For AlIn5As6 (Cm), the mean nearest-neighbour distance should reach 2.5657 Å, give or take 0.0006 Å. The setting varied is the strain along [010] under uniaxial stress, and each run uses PBEsol in VASP 6.6.1. Runs are available only at the following settings: -2, -1, 0, +1 and +2 %.

The first calculation is done at -1 % and comes out at 2.5574 Å. Going to +1 % is the natural next step, because the value is too low and stretching a crystal usually moves its atoms apart. The run at +1 % gives 2.5631 Å. The last two runs, joined by a straight line, give an estimate of about +1.9 %. The next run therefore goes to +2 %, the nearest available setting, giving 2.5653 Å. This result is close enough to the target of 2.5657 Å, and the search stops after three runs.